To find which of 12 crystals that contain magnesium reaches a band gap of 4.57 eV within 0.10 eV, the candidates are calculated one after another with GPAW 26.7.0 at the HSE06@PBE level. Before these calculations, all structures were relaxed using PBEsol. The following table records the mean atomic mass, already known for every candidate.

\begin{tabular}{lrr}
\hline
candidate & structure & mean atomic mass (u) \\
\hline
RbNaMgF4 & P4/mmm & 29.82 \\
Mg2Zn3Cd3O8 & P3m1 & 44.37 \\
MgZnSe2 & R3m & 61.91 \\
Mg4ZnCdO6 & P-3m1 & 30.92 \\
Mg2SiSnN4 & I-42m & 31.43 \\
Ba3MgSn4O12 & Pmm2 & 55.16 \\
MgZnCd2O4 & Cm & 47.31 \\
MgCd2O3 & P3m1 & 49.52 \\
Mg2ZnCdS4 & Cm & 44.33 \\
BaMg2BiAs & C2/m & 93.97 \\
Mg6WSeO12 & R-3 & 30.03 \\
Mg2ZnCdO4 & C2/m & 36.30 \\
\hline
\end{tabular}

For crystals that contain magnesium, earlier results show that the mean atomic mass and the band gap mostly move in opposite directions, with a higher mean atomic mass usually coinciding with a smaller band gap, and the search made use of this.

1. The first candidate is MgCd2O3, whose band gap comes out as 1.58 eV.
2. The value lies below the target, which points to a candidate whose mean atomic mass is lower. For Mg6WSeO12, with 30.03 u, the result is 4.56 eV.

The crystal thus satisfies the requirement, and the search concluded after two runs.